## Tuning the density of MgTi2O5 (Cmcm) through the share of Ti replaced by Zr

Which share of Ti replaced by Zr puts the density of MgTi2O5 (Cmcm) at 4.08 g/cm³, allowing 0.04 g/cm³ either way? Runs with PBEsol in the unnamed plane-wave code provide the answer. The calculations could be run only at 0, 25, 50, 75 and 100 %.

A first run at 100 % returns 4.45 g/cm³. The first result, from an end of the range, was too high. All remaining settings lie on one side of it. The next choice is 50 %. That run returns 4.10 g/cm³. This meets the target closely enough, and the search ends.